# Finding the pressure that gives KLiSe (P4/nmm) a desired basal-plane lattice thermal conductivity at 300 K

We next determine the pressure that gives KLiSe (P4/nmm) a basal-plane lattice thermal conductivity at 300 K of 5.19 W/(m K), within 0.20 W/(m K), through a series of PET-OMat-S+D3(BJ) calculations in UPET. Runs are available at 0, 1.5, 3 and 4.5 GPa and at no other settings.

At 1.5 GPa, the starting point, the result is 6.78 W/(m K).

Since the result is too high and one run alone does not show the direction, a second run followed at 4.5 GPa. It yields 9.88 W/(m K).

The linear estimate based on the last two runs is about 0.0 GPa. Running at 0 GPa, the nearest setting on offer, gives 5.22 W/(m K).

This is within the tolerance of the target value, so the search ends here after three runs.